Finding the share of Na replaced by K at which Na2AlIn (I-4m2) reaches a set lattice parameter c

We look for the share of Na replaced by K that brings the lattice parameter c of Na2AlIn (I-4m2) to 7.67 Å, within 0.04 Å, calculating each setting with PET-MAD-S 1.6 in UPET 0.3.1. The settings available for the runs are 0, 25, 50, 75 and 100 %, and no others.

We start at 100 % and get 7.82 Å. The value from the first run, made at the extreme setting, is too high. With only one direction left, we take 50 % next. The result is 7.47 Å. A straight line through the last two runs reaches the target at about 79 %. The nearest available setting is 75 %, which gives 7.69 Å. This meets the target of 7.67 Å within the tolerance. The search is complete.

The runs described above are summarized below in the order they were performed.

```json
[
  {"share replaced (%)": 100, "c (Å)": 7.82},
  {"share replaced (%)": 50, "c (Å)": 7.47},
  {"share replaced (%)": 75, "c (Å)": 7.69}
]
```